Searching crystals that contain lanthanum for a target effective hole mass

The effective hole mass should be 0.85 mₑ, within 0.04 mₑ. Candidates: 11 crystals that contain lanthanum, calculated in turn with LDA in the unnamed code. The candidates and their band gaps, as found in earlier calculations, are as follows.

| candidate | band gap (eV) |
|---|---|
| LaLuAl2O6 (I-42m) | 3.78 |
| NaLaZr2O6 (Cm) | 3.34 |
| LaScNb2O8 (C2) | 3.24 |
| LaNb2AlO8 (C2) | 3.04 |
| LaLuNb2O8 (C2) | 3.49 |
| LaBiTe2O (P4/nmm) | 0.47 |
| LaScAl2O6 (P4/mmm) | 2.00 |
| LaHfAlPbO6 (F-43m) | 3.11 |
| LaYNb2O8 (C2) | 3.51 |
| LaNbSiGeO8 (I-4m2) | 2.56 |
| LaAlSnPbO6 (F-43m) | 3.33 |

Among crystals that contain lanthanum, a larger band gap has mostly gone with a larger effective hole mass in earlier results. The search uses this to pick candidates.

Starting with LaLuAl2O6: 1.01 mₑ. The result is too high. Moving to a smaller band gap, LaLuNb2O8 at 3.49 eV gives 1.78 mₑ. LaLuNb2O8 went the wrong way despite its band gap, so the band gap alone does not decide. Continuing. To bring the value down, LaScAl2O6 is chosen for its smaller band gap (2.00 eV). Result: 0.82 mₑ. That is within the tolerance around the target of 0.85 mₑ, so this crystal is the answer. The search took three runs.